The aim is to find, by calculation with PBEsol in VASP, the pressure for which the volume per atom of Ba2ZrTiSe6 (P-3m1) equals 24.6 Å³ within 0.1 Å³. Calculations are available at 0, 1.5, 3 and 4.5 GPa and at no other settings.

A first calculation is made at 4.5 GPa and returns 24.0 Å³. So far the result is too low. It is known that pressure lowers the volume per atom, and this points the search toward 3 GPa. The value there is 24.6 Å³. With this result inside the tolerance, the search stops here, having taken two runs.